The target is a mean nearest-neighbour distance of 2.7564 Å for Cd4Te3Se (R3m), within 0.0050 Å. We calculate with PBE in Quantum ESPRESSO to locate the pressure that gives it. Runs are available at 0, 2, 4 and 6 GPa and at no other setting.

Our first run uses 4 GPa and returns 2.7210 Å.

It is known that pressure usually brings the atoms closer together. As the present result is too low, the search continues with 2 GPa and finds 2.7555 Å.

This meets the target: at 2 GPa, the value is 2.7555 Å, after two runs in total.